## Selection of a crystal from crystals that contain silicon by its width of the top valence band

A width of the top valence band of 3.5 eV, with a tolerance of 0.1 eV, is to be found among 15 crystals that contain silicon. Each candidate is calculated separately with PBEsol in the unnamed code. The following table lists the previously calculated shortest interatomic distance of each candidate.

| candidate | structure | shortest distance (Å) |
|---|---|---|
| Si3N4 | P6_3/m | 1.73 |
| SiS2 | Ibam | 2.14 |
| SiC | Pm-3n | 1.89 |
| SiO2 | P3_221 | 1.62 |
| SiO2 | I4/mmm | 1.61 |
| CdSiP2 | chalcopyrite | 2.25 |
| SiGe | wurtzite | 2.39 |
| SiO2 | P4_12_12 | 1.62 |
| SiC | wurtzite | 1.88 |
| ZnSiP2 | chalcopyrite | 2.25 |
| SiC | zinc blende | 1.89 |
| SiSe2 | Ibam | 2.29 |
| SiO2 | P4_32_12 | 1.62 |
| SiO2 | P6_322 | 1.61 |
| Bi2SiO5 | Cmc2_1 | 1.62 |

The choice was guided by a trend seen in earlier results for crystals that contain silicon: a larger shortest interatomic distance mostly comes with a larger width of the top valence band.

A first calculation for CdSiP2 yields 0.9 eV.

Too low a value is obtained, so the search moves to a larger shortest interatomic distance. SiGe, at 2.39 Å, gives 3.5 eV.

The result lies within tolerance, so this is the crystal being searched for.